### Selecting from crystals that contain oxygen by band gap

The workflow calculates the band gap of 17 crystals that contain oxygen, one at a time. It stops when a result lies within 0.100 eV of 0.580 eV. The calculations use PBEsol in GPAW. The following table lists the formation energy of each candidate. These values come from earlier calculations.

| candidate | structure | formation energy (eV/atom) |
|---|---|---|
| Co3TeO6 | R-3 | -0.81 |
| Mg2ScTaO6 | Pmm2 | -2.71 |
| ZrTiO4 | I-4m2 | -3.28 |
| ZrHfPb2O6 | R3m | -2.56 |
| Mg3Zn2CdO6 | P1 | -1.97 |
| Mg2InPO2 | I4/mmm | -1.57 |
| SiAs2O7 | P2_1/c | -1.50 |
| TaPb2SbO6 | Amm2 | -1.68 |
| MgRuO3 | R-3 | -1.63 |
| NbNO | I4_1md | -1.78 |
| Fe3SO6 | R3 | -0.96 |
| K3TaNb2O9 | Amm2 | -2.65 |
| Sn6O | P-31c | -0.20 |
| K2NbSbO6 | P4/mmm | -2.12 |
| Mg2TiSnO6 | R3 | -2.57 |
| TiFeO3 | Cmcm | -2.12 |
| HfGeO3 | Amm2 | -2.41 |

The choice of candidates is guided by earlier results for crystals that contain oxygen. In these, the band gap is mostly smaller when the formation energy is higher.

Candidate one is Mg3Zn2CdO6. It yields 1.588 eV.

The value exceeds the target. A crystal with a higher formation energy is chosen next: Mg2InPO2, at -1.57 eV/atom. It gives 0.000 eV.

Fitting a straight line to the last two results gives a formation energy of about -1.72 eV/atom. Of the candidates left, TaPb2SbO6 is closest, with -1.68 eV/atom. It yields 0.508 eV.

This crystal is the one that was looked for. The search ends here.